The search concerns which of 9 crystals of three elements has a density of 5.457 g/cm³ to within 0.200 g/cm³. Candidates are evaluated one by one using PBEsol in VASP. Known values of the mean atomic mass are given for all candidates in the following table.

<table>
<tr><th>candidate</th><th>mean atomic mass (u)</th></tr>
<tr><td>ZnCO3 (R-3c)</td><td>25.1</td></tr>
<tr><td>Si5SnC4 (R3m)</td><td>30.7</td></tr>
<tr><td>In2NiAg3 (Pm)</td><td>102.0</td></tr>
<tr><td>LiAlGe (half-Heusler)</td><td>35.5</td></tr>
<tr><td>Cd3PbTe4 (P-43m)</td><td>131.9</td></tr>
<tr><td>HfSnO3 (I4/m)</td><td>69.0</td></tr>
<tr><td>Y2HfNb (Pmm2)</td><td>112.3</td></tr>
<tr><td>NbV3O8 (C222)</td><td>31.1</td></tr>
<tr><td>CrW3O12 (Cm)</td><td>49.7</td></tr>
</table>

For crystals of three elements, it is known from earlier results that the density is mostly higher where the mean atomic mass is higher. This relation is applied when candidates are chosen.

1. Y2HfNb is calculated first and gives 7.721 g/cm³.
2. As the result is too high, HfSnO3 is calculated next, its mean atomic mass of 69.0 u being lower. It yields 7.148 g/cm³.
3. A lower mean atomic mass is sought next because the value is too high, and LiAlGe, with a mean atomic mass of 35.5 u, gives 3.349 g/cm³.
4. A straight line through the last two results places the target at a mean atomic mass of about 54.1 u. Of the remaining candidates, CrW3O12 (49.7 u) lies closest and gives 6.061 g/cm³.

The search was concluded without a match. Based on the results obtained and the selection rule applied, the sought crystal is expected to have a mean atomic mass between 35.5 u and 49.7 u, but no untried candidate falls within this interval. The closest result, 6.061 g/cm³, was obtained for CrW3O12.